For Cd (hcp), the pressure is varied until the volume per atom reaches 20.045 Å³ within 0.050 Å³. Each run is an LDA calculation in CP2K. No values are stored for settings other than 0, 1, 2, 3 and 4 GPa.

The first run, at 4 GPa, gives 19.322 Å³. It is known that pressure lowers the volume per atom. With the current value too low, the next setting is 2 GPa, and it gives 19.776 Å³. The last two runs, joined by a straight line, point to about 0.8 GPa. The nearest setting available is 1 GPa, and it gives 20.026 Å³. With the target of 20.045 Å³ met within the tolerance, the search ends.